**Identification of a crystal of prescribed effective electron mass among crystals of space group Pn-3m**

To find which of 8 crystals of space group Pn-3m has an effective electron mass of 0.24 mₑ within 0.01 mₑ, calculations with PBEsol in Quantum ESPRESSO 7.5 were carried out candidate by candidate.

For each candidate, the band gap is known from previous calculations and is shown in the table below.

```
candidate,band gap (eV)
Cu2Se,1.7
Na2O,0.7
Rb3LiO2,1.1
Cu2S,1.3
Li2O,2.7
Mg3P2,1.0
K3LiO2,1.6
Sr2ClF3,5.8
```

For crystals of space group Pn-3m, earlier results indicate that the effective electron mass is mostly larger where the band gap is larger. This was taken into account when the candidates were chosen.

The calculation for Cu2Se, taken first, gave 0.28 mₑ. This result is too high, so a candidate with a smaller band gap was taken next: Rb3LiO2, with a band gap of 1.1 eV. It gave 0.38 mₑ. The calculation for Rb3LiO2 contradicted the rule of thumb by moving away from the target. Other factors besides the band gap are therefore involved, and the search was continued. A crystal with a smaller band gap was needed after this high value, and Na2O, at 0.7 eV, was calculated, giving 0.23 mₑ. The result matches the target of 0.24 mₑ, and the search among the crystals was ended.